Matching a target mean nearest-neighbour distance within crystals of space group P3m1

Which of 12 crystals of space group P3m1 reaches a mean nearest-neighbour distance of 2.41 Å? A deviation of up to 0.02 Å is accepted. The candidates are calculated one after the other, using PBE in CP2K.

The following table gives each candidate with its mean atomic mass, known beforehand.

| candidate | mean atomic mass (u) |
|---|---|
| GaIn5SbN5 | 70 |
| SiGe2Sn3 | 88 |
| Cd7HgSe8 | 101 |
| Al3AsP2 | 36 |
| HfMoCN | 75 |
| LiNiSO | 28 |
| CuPt | 129 |
| TaWSiC | 101 |
| CsAu3PCl | 132 |
| GePbC2 | 76 |
| Al2CuRh2 | 65 |
| AlGa3Sb3As | 85 |

Guide for the search: earlier results for crystals of space group P3m1. In these, the mean nearest-neighbour distance is mostly larger where the mean atomic mass is higher.

The first candidate is LiNiSO. Its mean nearest-neighbour distance comes out as 2.14 Å.

The value lies below the target. So the next candidate should have a higher mean atomic mass. Al2CuRh2 is chosen, at 65 u. Its result is 2.50 Å.

The value lies above the target. So the next candidate should have a lower mean atomic mass. Al3AsP2 is chosen, at 36 u. Its result is 2.40 Å.

This crystal matches the target of 2.41 Å. The search is complete after three runs.